Aim: find the pressure at which CsSrBr3 (P1) has a mean nearest-neighbour distance of 3.20 Å, within 0.01 Å, using PBE in GPAW 26.7.0. Settings are limited to 0, 1, 2 and 4 GPa.

First run at 0 GPa: 3.24 Å. The value so far is too high. Since pressure usually brings the atoms closer together, the next run uses 1 GPa, which gives 3.19 Å. The result is within tolerance, which ends the search after two runs. Exactly 3.20 Å would lie at about 0.80 GPa, interpolated between runs.